### The strain along [111] under uniaxial stress at which CdS2 (Pa-3) attains a prescribed volume per atom

The aim is to determine the strain along [111] under uniaxial stress at which the volume per atom of CdS2 (Pa-3) reaches 22.005 Å³ to within 0.020 Å³. The question is addressed through calculations with optB88-vdW in CP2K 2026.2. Runs were possible at 0, +1, +2 and +3 % only, and the discussion below is confined to these settings.

At 0 %, the initial calculation yields a value of 21.890 Å³. At +1 %, the calculation gives 21.967 Å³. This setting was selected because the preceding value was too low and because stretching a crystal usually gives it more volume. Although the change went the right way, it fell short of the target, so the setting is advanced to +3 %. The result there is 22.129 Å³. The target therefore lies between the results at +1 % and +3 %, so the next calculation is made at +2 %, between these two settings. It gives 22.047 Å³. The results for the adjacent settings +1 % and +2 % bracket the target of 22.005 Å³, and no setting lies between them. Since neither result is within the tolerance, the search concludes without success. The best available setting is +1 %, which gives 21.967 Å³, while linear interpolation places the target at about +1.5 %.